We ask at which strain along [001] under uniaxial stress the band gap of LuF3 (ReO3 type) reaches 6.57 eV, within 0.01 eV. We answer this with r2SCAN+D4 calculations in VASP. Calculations are available only at -1.2, 0, +1.2 and +2.4 %.

We begin with +2.4 %, which gives 6.71 eV.

At the edge of the available range, the first setting gives a value above the target. The search is thus restricted to one side. Setting 0 % is tried next and yields 6.63 eV.

We draw a straight line through the last two results. It reaches the target at about -1.8 %. At -1.2 %, the nearest option, we obtain 6.56 eV.

This is within the tolerance, so no further run is needed.